The aim is to find, among 16 crystals that contain hafnium, a crystal whose volume per atom is 11.2 Å³, to within 0.6 Å³. Candidates are calculated one after the other using rev-vdW-DF2 in CP2K 2026.2. To guide the choice, the mean atomic mass is known for all candidates:

| candidate | structure | mean atomic mass (u) |
|---|---|---|
| ZrHfSe2S2 | P3m1 | 82.0 |
| HfPdSi | half-Heusler | 104.3 |
| Hf2TeSe3 | P-3m1 | 120.2 |
| HfSn3Se8 | P-3m1 | 97.2 |
| Hf2SeSF4 | P4/mmm | 68.0 |
| ZrHfO4 | I4_1/a | 55.6 |
| ZrHfSiGe | Pm | 92.6 |
| HfSeS | Cm | 96.5 |
| HfTaB2 | P4/mmm | 95.3 |
| HfO2 | P4_2/mnm | 70.2 |
| HfVCN | P3m1 | 63.9 |
| Hf2Se3S | P-3m1 | 104.3 |
| ZrHfSe4 | I-4m2 | 97.6 |
| HfTaSe4 | P2/m | 112.6 |
| Zr2HfTaSe8 | C2/m | 97.8 |
| Hf2TaNb2C5 | C2/m | 78.4 |

In earlier results for crystals that contain hafnium, the ones with a higher mean atomic mass mostly had a larger volume per atom as well. This serves as a guide for the search.

First up is HfSn3Se8, with a result of 26.7 Å³. To bring the value down, a crystal with a lower mean atomic mass is needed. ZrHfO4, with a mean atomic mass of 55.6 u, gives 11.1 Å³. This is the crystal that was being looked for, so the search ends here.